The pressure is sought at which Mg2SiO4 (spinel) has a mean nearest-neighbour distance of 1.7592 Å, within 0.0009 Å, using calculations with PET-MAD-S 1.6 in UPET. No settings other than 0, 2.5, 5 and 7.5 GPa were accessible to the calculations.

The initial run at 0 GPa yields 1.7779 Å. Since pressure usually brings the atoms closer together and the present value is too high, 5 GPa is the natural next setting. It yields 1.7650 Å.

A linear estimate from the last two runs puts the target near 7.2 GPa. The closest setting available is 7.5 GPa, which gives 1.7591 Å. This meets the target: at 7.5 GPa the value is 1.7591 Å, after three runs in all.

The following table gives all runs in the order of their execution.

| pressure (GPa) | mean nearest-neighbour distance (Å) |
|---|---|
| 0 | 1.7779 |
| 5 | 1.7650 |
| 7.5 | 1.7591 |